**Finding the pressure that gives Sr2ZrHfO6 (P4/mmm) a wanted mean nearest-neighbour distance**

The question here concerns Sr2ZrHfO6 (P4/mmm): what pressure brings its mean nearest-neighbour distance to 2.226 Å, give or take 0.002 Å? Calculations with SevenNet-l3i5, carried out in SevenNet, provide the answer. The settings available for the runs are limited to 0, 2.5, 5 and 10 GPa.

A first calculation at 0 GPa returns 2.248 Å.

The result up to this point is too high. It is known that pressure usually brings the atoms closer together, so the setting has to be shifted accordingly, and with 5 GPa the calculation gives 2.226 Å. With this result inside the tolerance, the search stops, having taken two runs in total.